Which of these 11 crystals of four elements has a minimum direct gap of 0.705 eV, within 0.060 eV? To find out, I calculate the minimum direct gap for one candidate at a time with revTPSS in VASP.

Earlier calculations give the volume per atom for every candidate, as follows:

| candidate | structure | volume per atom (Å³) |
|---|---|---|
| Ga3In3WO12 | R3 | 11.5 |
| Sr2NbAlO6 | I4/m | 12.1 |
| KScSn2O6 | Amm2 | 13.6 |
| CsRbPtI6 | F-43m | 42.1 |
| Al2InAsP2 | I-4m2 | 23.0 |
| Ba2TaAlO6 | P4/mmm | 12.9 |
| Y2AlGa3N6 | Cm | 13.0 |
| YBi2ClO4 | P4/mmm | 16.6 |
| Ba2CaMoO6 | Fm-3m | 14.9 |
| ScTaPb2O6 | P4/mmm | 13.5 |
| LaScAl2O6 | Imm2 | 10.3 |

What helps here is that, for crystals of four elements, earlier results show a larger volume per atom mostly going with a smaller minimum direct gap. I picked candidates on that basis.

The first candidate was LaScAl2O6, with a minimum direct gap of 3.729 eV.

That is too high, so the next candidate has a larger volume per atom: CsRbPtI6, with 42.1 Å³. It gave 0.707 eV.

Since that is close enough to 0.705 eV, this crystal is the one the search was meant to find, and the search ends after two runs.